At which uniaxial strain along z does the volume per atom of Mg2Sn (Fm-3m) reach 25.60 Å³, within 0.06 Å³? This is determined by calculations with PBE in the unnamed code. Calculations can be carried out at -3, -2.5, -1.5, -1, -0.5, 0, +0.5, +1.5, +2, +2.5 and +3 % and at no other settings.

Starting at 0 %, a value of 26.41 Å³ is found. Result so far: too high. It is known that stretching a crystal usually gives it more volume. Accordingly, -1.5 % was run next and gave 26.01 Å³. A straight line through the last two runs reaches the target at about -3.04 %. The nearest available setting, -3 %, gives 25.61 Å³. This meets the target of 25.60 Å³ within the tolerance. No further runs were made.

All runs are collected below in the order performed.

| strain (%) | volume per atom (Å³) |
|---|---|
| 0 | 26.41 |
| -1.5 | 26.01 |
| -3 | 25.61 |